The biaxial strain in the (001) plane at which the density of Si4GeSnN8 (Pm) attains 4.29 g/cm³, within 0.01 g/cm³, was located by means of PET-MAD-S 1.6 calculations in UPET. Runs are available at -1.5, 0, +1.5 and +3 % and at no other settings.

At 0 %, the initial run gave a value of 4.21 g/cm³.

The current result was too low, and given that stretching a crystal usually lowers its density, the appropriate next setting was -1.5 %. This run returned 4.29 g/cm³. This meets the target: at -1.5 %, the value is 4.29 g/cm³, reached after two runs.